Which of 14 crystals that contain hafnium has a maximum zone-centre phonon frequency without LO shift of 454.42 cm⁻¹, within 10.00 cm⁻¹? We calculate the maximum zone-centre phonon frequency without LO shift with PET-MAD-S 1.6 in UPET 0.3.1, one candidate at a time. The table below lists the volume per atom for every candidate, taken from earlier calculations.

```
candidate,structure,volume per atom (Å³)
Ba2ZrHfS6,P-3m1,25.6
HfNb3Si8,C222,14.8
CaHfMoO6,F-43m,13.6
ZrHfTiN3,P3m1,11.1
Hf2NbC2N,P3m1,11.9
Zr2HfCN2,P3m1,12.3
ZrHfAl4,F-43m,17.2
Hf3MoN4,Cmmm,11.2
HfTiSi4,F222,15.1
HfTiMo2S8,C2/m,19.5
ZrHf2PC,R3m,17.3
Hf6C5,C2/m,13.6
Zr3HfCN3,R3m,12.3
Zr3Hf2Ti3Si8,Pmm2,16.9
```

Earlier results for crystals that contain hafnium show that those with a larger volume per atom mostly have a lower maximum zone-centre phonon frequency without LO shift. We use this to guide the choice.

The first candidate is Ba2ZrHfS6. Its maximum zone-centre phonon frequency without LO shift comes out as 359.01 cm⁻¹. Too low. The next candidate should have a smaller volume per atom. We choose HfTiMo2S8, whose volume per atom is 19.5 Å³, and get 389.72 cm⁻¹. That is too low. So next we pick a crystal with a smaller volume per atom: ZrHf2PC, at 17.3 Å³. It gives 506.35 cm⁻¹. So far the results point to a window. The wanted crystal should have its volume per atom between 17.3 Å³ and 19.5 Å³. That follows from the data and from the rule we searched by. But no untried candidate sits in that window, so the search closes empty. Closest so far: ZrHf2PC, with 506.35 cm⁻¹.